The question here is which of 9 crystals of space group P222 has a formation energy of −0.837 eV/atom, within 0.030 eV/atom. I calculated the formation energy for one candidate at a time with r2SCAN in GPAW.

The mean atomic mass of each candidate is already known and is listed below.

```json
[
  {"candidate": "Mg2Cd3Hg3S8", "mean atomic mass (u)": 77.8},
  {"candidate": "SiGeSnPb5", "mean atomic mass (u)": 156.9},
  {"candidate": "ZrHfTiGeO8", "mean atomic mass (u)": 43.2},
  {"candidate": "Mg2Cd3Hg3Te8", "mean atomic mass (u)": 125.5},
  {"candidate": "GaInCdS4", "mean atomic mass (u)": 60.7},
  {"candidate": "Mg2Cd3Hg3Se8", "mean atomic mass (u)": 101.2},
  {"candidate": "GaInCdTe4", "mean atomic mass (u)": 115.3},
  {"candidate": "GaInCdSe4", "mean atomic mass (u)": 87.5},
  {"candidate": "AlGa2InSb4", "mean atomic mass (u)": 96.0}
]
```

Earlier results for crystals of space group P222 show that those with a higher mean atomic mass mostly have a higher formation energy, and I used this to guide the choice.

A first calculation for AlGa2InSb4 gave 0.049 eV/atom. With the result too high, a lower mean atomic mass was called for, and GaInCdS4 (60.7 u) came next, giving −0.819 eV/atom. Its value matches the target of −0.837 eV/atom within the tolerance, so this is the crystal I was looking for.